# Choosing among crystals that contain cadmium by minimum direct gap

The task is to find, among 10 crystals that contain cadmium, a crystal whose minimum direct gap is 0.824 eV. A deviation of 0.100 eV is allowed. The calculations use GLLB-SC in GPAW, one crystal after another. Before these calculations, the structures had been relaxed with r2SCAN. The table lists the known mean atomic mass of each candidate.

```
candidate  structure  mean atomic mass (u)
ZnCd2WN4          Pc                  66.3
Cd3SeS2           Cm                  80.1
CdF2        fluorite                  50.1
Cd2TeSe         P3m1                 107.8
SrCdPF        P4/nmm                  62.5
CaCd2As2       P-3m1                  82.9
ZnCd3S4           Pm                  66.4
ZnCdSeS          R3m                  72.2
CdPbSe2       P6_3mc                 119.4
Ba2CdS3         Pnma                  80.5
```

Among crystals that contain cadmium, a higher mean atomic mass mostly goes with a smaller minimum direct gap. This is known from earlier results, and it guides our choice.

1. First we calculate ZnCd2WN4. This gives 2.722 eV.
2. Too high. We move to a higher mean atomic mass and choose CaCd2As2 (82.9 u). This gives 0.842 eV.

So this is the crystal we wanted. The search took two runs.